Which of 14 crystals that contain copper has a maximum zone-centre phonon frequency without LO shift of 411.4 cm⁻¹, to within 20.0 cm⁻¹? To find out, the maximum zone-centre phonon frequency without LO shift is calculated for one candidate at a time with MACE-MPA-0 in MACE 0.3.16. The table that follows sets out the volume per atom for each candidate, taken from earlier calculations.

| candidate | volume per atom (Å³) |
|---|---|
| Cu5Mo (R-3c) | 12.7 |
| MnCu3 (Pmmm) | 12.6 |
| Mg6CuS7 (R-3m) | 17.5 |
| AlCoCuRu (P4mm) | 12.5 |
| Zr4Cu3Ir (P4/mmm) | 17.6 |
| Ta3Cu2 (P-3m1) | 16.5 |
| CuAgAsS3 (Cc) | 20.9 |
| MgTiCu2O4 (C2/m) | 11.7 |
| ZnCu2O3 (P-3m1) | 9.8 |
| MgAl4CuO8 (F-43m) | 9.8 |
| Co5CuAg6 (P3m1) | 14.8 |
| La2CuAgGe4 (P-4m2) | 22.8 |
| CuAuHgI4 (P222) | 37.6 |
| NiCu7 (Cmmm) | 11.9 |

Looking at earlier results for crystals that contain copper, a larger volume per atom generally comes with a lower maximum zone-centre phonon frequency without LO shift. This trend, limited to crystals that contain copper, shapes the search.

The first candidate is Zr4Cu3Ir, with a maximum zone-centre phonon frequency without LO shift of 172.3 cm⁻¹. The last result is too low. Going to a smaller volume per atom means ZnCu2O3, with 9.8 Å³, and its result is 408.2 cm⁻¹. This is the crystal being sought, so the search ends here.